The task is to set the biaxial strain in the (001) plane so that the density of Ti5TlS8 (C2/m) is 4.549 g/cm³, give or take 0.010 g/cm³. We use r2SCAN calculations in VASP. The runs are limited to -2.4, -1.2, 0, +1.2 and +2.4 %.

At −1.2 %, the first run gives 4.478 g/cm³.

The result was too low, so the setting had to change. From physics, stretching a crystal usually lowers its density. This points to −2.4 %, which gave 4.545 g/cm³. That is close enough to the target of 4.549 g/cm³. The search stops here.